The task is to find the thickness of a film with (110) faces at which Fe (bcc) has a net spin moment per atom of 2.648 μB, to within 0.005 μB. Each run uses r2SCAN in VASP. All calculations start from structures that had been relaxed with PBEsol. Runs can only be done at 5.9, 7.9, 9.8 and 11.8 Å. Nothing in between is available.

At 5.9 Å, the first calculation yields 2.736 μB.

With the first run at an extreme setting giving too high a value, there was only one way to go, and 9.8 Å was run next, giving 2.647 μB. That is close enough to the target of 2.648 μB, so the search stops here after two runs.